Our goal here is a lattice parameter c of 7.680 Å for SrTi2PbO6 (P4/mmm), within 0.007 Å. We vary the pressure and calculate each setting with PET-OMAD-S in UPET. The settings we can actually compute are 0, 3, 6, 9 and 12 GPa, and that is the full list.

The first run, at 0 GPa, gives 7.812 Å. Right now we are too high. Here the physics helps: pressure usually shortens the lattice parameters. That points us to 3 GPa, which gives 7.769 Å. We take a linear estimate through the last two runs: about 9.2 GPa. The nearest available setting, 9 GPa, gives 7.693 Å. We move in the right direction, just not far enough. Next comes 12 GPa, and it gives 7.658 Å. No setting does the job. The neighbours 9 GPa and 12 GPa bracket 7.680 Å, but both miss the tolerance. Of the two, 9 GPa gets nearest, with 7.693 Å. Interpolating linearly between them, we would hit 7.680 Å at about 10.1 GPa.